At which share of Sn replaced by Pb does the lattice parameter c of SiGeSn (Cm) come to 11.951 Å, within 0.020 Å? This is determined below with PBEsol in GPAW 26.7.0. The settings considered here are restricted to 0, 25, 50, 75 and 100 %.

Starting at 0 %, the calculation gives 11.795 Å. The first calculation used the setting at one end of the range and gave a value below the target. The search was accordingly restricted to the remaining side, where 25 % yielded 11.866 Å. A straight line through the last two runs reaches the target at about 55 %. The nearest available setting, 50 %, gives 11.941 Å. The target is thus reached within the tolerance, and the search was completed after three runs.

For reference, the runs discussed above are collected in the table below in the sequence in which they were carried out.

| share replaced (%) | c (Å) |
|---|---|
| 0 | 11.795 |
| 25 | 11.866 |
| 50 | 11.941 |